# Finding the share of Al replaced by Ga that gives AlF3 (ReO3 type) the wanted lattice parameter a

This search looks for the share of Al replaced by Ga that gives AlF3 (ReO3 type) a lattice parameter a of 3.7580 Å, within 0.0090 Å. All runs use SevenNet-0 in SevenNet. The available settings are 0, 33.3, 66.7 and 100 %, and no others can be run.

Our first run is at 0 %, with a result of 3.6342 Å. The first run already used the setting at one end of the range, and the result came out too low. That leaves only the settings on one side, so the next run uses 33.3 %, which gives 3.7010 Å. From a straight line through the last two points, the target should be at roughly 62 %. At 66.7 %, the nearest setting, we get 3.7620 Å. That lands within the tolerance, so we are done after three runs.